This memo records a search among 12 crystals that contain zinc for an isotopically pure lattice thermal conductivity at 300 K of 9 W/(m K) within 1 W/(m K), calculating one candidate at a time with PET-MAD-S 1.6 in UPET. Known Debye temperatures of the candidates, from earlier calculations, are as follows.

| candidate | elastic Debye temperature (K) |
|---|---|
| Zn5Cd2Se7 (R3m) | 240.94 |
| ZnGeN2 (R-3m) | 589.65 |
| MgZn4S5 (I-4m2) | 354.11 |
| Zn3Cd3Se2S4 (P3m1) | 245.29 |
| Zn3Cd2SeS4 (I-4m2) | 263.49 |
| ZnSe (zinc blende) | 280.52 |
| ZnGaAgSe3 (Cm) | 223.35 |
| Zn5Cd2S7 (R3m) | 295.37 |
| MgZn4O5 (I-4m2) | 419.03 |
| Zn3Hg3Se2S4 (P3m1) | 207.14 |
| ZnSe (wurtzite) | 272.57 |
| MgZnSe2 (Pmc2_1) | 261.30 |

For crystals that contain zinc, earlier results show that those with a higher Debye temperature mostly have a higher isotopically pure lattice thermal conductivity at 300 K. The next candidate is chosen on this basis.

Candidate 1: Zn3Cd2SeS4. Result: 5 W/(m K). The result is below the target, so the next candidate has a higher Debye temperature: Zn5Cd2S7, at 295.37 K. It gives 9 W/(m K). This crystal is the one sought. The search is complete.